Question: which of 14 crystals of three elements has an effective hole mass of 1.43 mₑ, within 0.06 mₑ? We calculate the effective hole mass with AM05 in VASP, one candidate at a time. All structures were first relaxed with PBEsol. The calculations here then started from them. Known band gaps of the candidates, from earlier calculations:

```
candidate	structure	band gap (eV)
ZrSiC2	P3m1	0.79
Ga3In2P5	R3m	0.85
Sc4InN5	I4/m	0.89
YTlO3	R32	1.17
SrClF	P4/nmm	5.83
Al2InN3	P6_3mc	1.33
SnSiO4	I4_1md	2.47
Cd4TeS3	Cm	0.48
TiSiO4	I4_1md	1.53
LiGaS2	Pmn2_1	1.52
SrHfO3	P6_3/mmc	3.68
ZrSi4C5	I-4	1.78
Si4GeC5	I-4	1.37
Zn5Te3S2	R3m	0.38
```

For crystals of three elements, earlier results point one way: a larger band gap mostly comes with a larger effective hole mass. The choice of candidate follows this.

We start with Zn5Te3S2, which gives 0.22 mₑ. The result is below the target, so we move to a larger band gap. SrHfO3 has 3.68 eV and gives 1.60 mₑ. Above target. Next is SnSiO4, with a smaller band gap of 2.47 eV. Result: 1.39 mₑ. This crystal meets the condition, and the search ends here.